## Looking for the right formation energy among crystals of four elements

Which of 12 crystals of four elements has a formation energy of −1.3317 eV/atom, within 0.0700 eV/atom? To find out, we calculate the formation energy with PBEsol in VASP, one candidate at a time.

The mean nearest-neighbour distance of every candidate is known from previous calculations. Here they are:

```
candidate           mean nearest-neighbour distance (Å)
Li3NbCo2O6 (C2/m)                                  1.98
Sc2AlGaN4 (P3m1)                                   1.96
GaInTeSe (P3m1)                                    2.75
V12FeCoNi2 (Fm-3)                                  2.36
ZrTi2GeO8 (Cmm2)                                   1.94
Pt3Te2Se2S2 (P1)                                   2.51
Nb2WCN2 (P-6m2)                                    2.18
Hf3Fe3GePb2 (P-6)                                  2.57
LuCuPI (P3m1)                                      2.41
Co3NiSiGe (Pm)                                     2.31
Hf3Ti3Al2Au (Amm2)                                 2.75
CsRb6Na5O12 (Pmm2)                                 2.07
```

The choice is guided by a pattern seen earlier in crystals of four elements. Those whose mean nearest-neighbour distance is larger mostly have a higher formation energy. CsRb6Na5O12 goes first, and its formation energy comes out at −1.0314 eV/atom. That is too high, so the next pick has a smaller mean nearest-neighbour distance: Sc2AlGaN4, at 1.96 Å. It gives −1.3374 eV/atom. That matches the target of −1.3317 eV/atom, so this crystal is the one the search was after.